It is asked at which biaxial strain in the (100) plane the in-plane stress of AlGa4InAs2P4 (Cm) reaches 1.5 GPa, within 0.3 GPa. The question is answered by calculations with PBEsol in the unnamed plane-wave code. The settings open to calculation are restricted to -2, -1, +1 and +2 %.

At −2 %, the first run yields −3.7 GPa. Because the current result is too low and more stretching needs more tensile stress, the search proceeds to −1 %. The value found there is −1.8 GPa. A linear estimate from the last two runs places the target at about +0.7 %. The run is therefore made at +1 %, the nearest available setting, and yields 1.7 GPa. The deviation from the target of 1.5 GPa is within the tolerance, so the search stops here, after three runs in all.